Calculations with PBE0@PBE in GPAW are used to determine the biaxial strain in the (0001) plane at which WGe3Pb3O12 (R3) has a minimum direct gap of 5.699 eV, within 0.010 eV. Before these calculations, all structures had been relaxed using PBEsol. Runs can be carried out at -2, -1, 0, +1 and +2 %, and at no other settings.

At 0 %, the initial calculation yields 5.797 eV. A second run at +1 % serves to find the direction, as the first value is too high. This run yields 5.841 eV.

According to a linear estimate from the last two runs, the target lies at about -2.2 %. A run at the nearest available setting, -2 %, gives 5.640 eV. From a straight line through the latest two points, the target is expected at about -1.1 %. The next run therefore uses -1 %, the closest available setting, and yields 5.692 eV. This lies within the tolerance, and the search ends.